Picking a crystal by formation energy from crystals of four elements

I look among 9 crystals of four elements for one with a formation energy of −2.2151 eV/atom, to within 0.1000 eV/atom. Each candidate is calculated in turn with LDA in SIESTA 5.4.2.

Table of mean nearest-neighbour distance for the candidates, taken from earlier calculations:

| candidate | mean nearest-neighbour distance (Å) |
|---|---|
| Sr2VInO6 (Fm-3m) | 2.06 |
| TaNb2CN2 (P-6m2) | 2.20 |
| TaNbSiC (R3m) | 2.29 |
| GaIn2SbAs2 (P3m1) | 2.58 |
| HfTa2WC4 (R3m) | 2.20 |
| Li2H2SO (Pm) | 1.43 |
| GeSnSe2O2 (Cmmm) | 2.17 |
| Zn3AlInO6 (R3m) | 1.93 |
| Mg4SiGeO8 (P3m1) | 1.80 |

Among crystals of four elements, a larger mean nearest-neighbour distance has mostly gone with a higher formation energy in earlier results, so I let the mean nearest-neighbour distance guide my choice. The first crystal I calculate is GaIn2SbAs2, with a formation energy of −0.1574 eV/atom. Too high, so next a crystal with a smaller mean nearest-neighbour distance: Mg4SiGeO8, at 1.80 Å. It gives −2.8843 eV/atom. Drawing a straight line through the last two points, I expect the target near a mean nearest-neighbour distance of 1.99 Å. I take Zn3AlInO6 (1.93 Å) and get −2.2841 eV/atom. This crystal meets the target of −2.2151 eV/atom, and the search is over.